The task is to find which of 13 films with (100) faces that contain sulfur has an electron affinity of 3.457 eV, within 0.100 eV. The electron affinity is calculated with HSE06 in VASP 6.6.1, one candidate at a time. Before these calculations were made, the structures were relaxed with PBEsol, a different method.

Earlier calculations give the band gap of every candidate. These values are collected in the following table.

```
candidate          crystal structure                     film  band gap (eV)
Sc2GeS4(100)                   I-4m2                    7.8 Å          1.395
PbSnS2(100)                     C2/m                   20.6 Å          0.902
Ba6Sr5Ca4S15(100)                  –  11 Å, Ca at the surface          2.592
PdSeS(100)                    Pca2_1                    5.8 Å          1.498
VBS4(100)                        I-4                    5.1 Å          1.596
RbAuS(100)                      Cmcm                   16.5 Å          2.856
In2CuPS2(100)                  I-4m2                    8.0 Å          0.839
Mg3TeSeS(100)                   Imm2                    6.4 Å          2.981
GePbSeS(100)                  Pmn2_1                    8.0 Å          1.417
Ba6Sr5Pb4S15(100)                  –  11 Å, Pb at the surface          1.634
Zr5Ti5S2O18(100)                   –   10 Å, S at the surface          3.812
KHS(100)                      P2_1/m                    8.4 Å          3.991
CdPbS2(100)                   Pmn2_1                    3.9 Å          2.149
```

Within films with (100) faces that contain sulfur, earlier results show a larger band gap mostly paired with a smaller electron affinity, and this is what guides the choice here.

We begin with RbAuS(100) and obtain 1.991 eV.

The value falls short, so we pick GePbSeS(100), whose band gap is smaller at 1.417 eV. It yields 3.618 eV.

Joining the last two results by a straight line, we expect the target at a band gap of about 1.559 eV. Among those left, VBS4(100) (1.596 eV) is nearest and gives 4.819 eV.

With VBS4(100) the value moved the wrong way. The band gap guides the search, but it does not decide everything, and we carry on. Since the value is too high, the next candidate is Ba6Sr5Ca4S15(100), with a larger band gap of 2.592 eV. Its result is 2.263 eV.

The two latest results, taken on a straight line, point to a band gap of roughly 2.127 eV. We choose CdPbS2(100), whose band gap of 2.149 eV is the nearest remaining, and obtain 3.432 eV.

With this, the crystal that matches the target of 3.457 eV has been found.